The biaxial strain in the (11-20) plane that brings the density of KNiP3O9 (R3) to 2.674 g/cm³ ± 0.006 g/cm³ is sought, using CHGNet 0.3.0 in the chgnet package. The available settings are limited to -1.5, -0.75, 0, +0.75 and +1.5 %. No other values can be run.

A first calculation at +1.5 % yields 2.558 g/cm³.
The value is too low. Since stretching a crystal usually lowers its density, the next run uses 0 %, which gives 2.615 g/cm³.
A straight line through the last two runs reaches the target near −1.55 %. The nearest available setting, −1.5 %, gives 2.672 g/cm³.
That meets the target within the tolerance. The search stops here after three runs.